The task: find the biaxial strain in the (0001) plane at which Cd5Te2SeS2 (R3m) has a density of 5.52 g/cm³, give or take 0.02 g/cm³. Each trial is a Stillinger-Weber calculation run in LAMMPS. The available settings are limited to -2, -1, 0, +1 and +2 %.

At −2 %, the first calculation gives 5.69 g/cm³.

With the result too high, we use a piece of physics: stretching a crystal usually lowers its density. That puts the next setting at 0 %, and the calculation gives 5.53 g/cm³. We are within the tolerance now, and the search stops.